Among 12 crystals that contain nickel, I looked for one with a Fermi velocity of 6.48 ×10⁵ m/s, give or take 0.10 ×10⁵ m/s. Each candidate was calculated separately with RPBE in GPAW. For the geometries, I used structures that had already been relaxed with PBEsol, a different method.

The table lists the mean atomic mass of each candidate, which was known beforehand:

```
candidate         mean atomic mass (u)
TiNiPtRu (P4mm)                 100.68
Al2NiRu (P4/mmm)                 53.43
CoNiCu2 (P4mm)                   61.18
AlNi (R-3m)                      42.84
FeNi (P4/mmm)                    57.27
CoNiPdPt (Pmmm)                 104.78
NiAg (R-3m)                      83.28
NiSi2 (fluorite)                 38.29
NiCu (R-3m)                      61.12
MnCoNiPd (Pmm2)                  69.75
NiPtS2 (P-3m1)                   79.47
FeNi (R-3m)                      57.27
```

The earlier results for crystals that contain nickel point to a trend: a higher mean atomic mass mostly goes along with a lower Fermi velocity. That's what guides the choice here. I started with FeNi (P4/mmm), which gives 4.79 ×10⁵ m/s. The value falls short, so the search moves to a lower mean atomic mass. NiSi2, with 38.29 u, comes out at 6.54 ×10⁵ m/s. This crystal fits 6.48 ×10⁵ m/s, which means the search is over after two runs.